### Adjustment of share of S replaced by Se to reach the required band gap of Li2MgSnS4 (Pc)

At which share of S replaced by Se does the band gap of Li2MgSnS4 (Pc) come to 3.571 eV, within 0.040 eV? PBE0 calculations in VASP 6.6.1 were used to find out. The geometries used were taken from prior relaxations with r2SCAN. Only the settings 0, 12.5, 50, 75 and 100 % were available for runs.

The search started at 75 %, which gave 3.721 eV. Too high. A further run at 12.5 % was made to establish the direction and returned 4.227 eV. A linear estimate from the last two results put the target at about 94 %. The run was made at 100 %, the closest setting, and gave 3.565 eV. The result met the target of 3.571 eV within the tolerance, so no further runs were made.